Calculations with PBEsol+U in Quantum ESPRESSO 7.5 determine at which pressure the density of CuI (zinc blende) reaches 5.883 g/cm³ within 0.040 g/cm³. Calculations are available only at 0, 2, 4 and 8 GPa.

We start at 8 GPa, which gives 6.695 g/cm³.

The value so far is too high. Since pressure raises the density, the next setting is 2 GPa, which gives 6.116 g/cm³.

From a straight line through the last two results, the target lies at about −0.4 GPa. We run at 0 GPa, the nearest setting available, and obtain 5.867 g/cm³.

This meets the target within tolerance, which ends the search.